At which pressure does the lattice parameter c of AlInAs2 (P-4m2) reach 5.784 Å, within 0.010 Å? We answer this with r2SCAN calculations in VASP 6.6.1. Keep in mind that runs can be done at 0, 2, 4, 6 and 8 GPa and nowhere in between.

The first run, at 0 GPa, gives 5.893 Å. Because pressure usually shortens the lattice parameters, a value that is too high points to 4 GPa. That run gives 5.785 Å. That is close enough to 5.784 Å, so we stop.